Here the task is to find the biaxial strain in the (0001) plane that brings the strain normal to the plane of CdCN2 (R-3m) to -0.3 %, with a tolerance of 0.1 %. The runs are done with r2SCAN+D3(BJ)-ATM in the unnamed code. I can only run the calculation at -1, -0.5, +0.5 and +1 %, so I will restrict the search to these settings.

At -0.5 % I obtain 0.3 %.

So far the result is too high, and I know that a crystal that is stretched in a plane usually gets thinner across it. That points me to +0.5 %. It gives -0.3 %.

The result lies within the tolerance of the target, so I am done after two runs.